Search over 11 crystals of four elements for a volume per atom of 10.8 Å³ within 0.2 Å³. Method: PBE+U in VASP, one candidate per run. The mean atomic mass, already known, is listed for each candidate:

```
candidate,structure,mean atomic mass (u)
NaTi2CoO6,P4mm,27.37
EuLuCuS3,Cmcm,81.11
Li5Cr2Fe5O12,C2,25.41
MnCo3SiO7,P6_3,30.98
Ca2NiB2O6,P2_1/c,23.31
LiMn2BiO4,P4/nmm,48.72
CaNdCrO4,C2/m,42.90
KNaNiO2,Cccm,30.56
Zn3CrTlO6,R3m,49.86
TiVAgO4,Cmcm,38.67
K2MnSe2O6,R-3m,35.19
```

In earlier results for crystals of four elements, mean atomic masses and volumes per atom mostly rise together, a higher mean atomic mass going with a larger volume per atom. This guides the choice.

Zn3CrTlO6 comes first and yields 12.8 Å³.

Too high. Next is TiVAgO4, whose mean atomic mass is lower (38.67 u). Result: 12.2 Å³.

Too high, hence MnCo3SiO7, with mean atomic mass 30.98 u, which is lower. It gives 10.7 Å³.

The result meets 10.8 Å³ within the tolerance, and this crystal is the one looked for.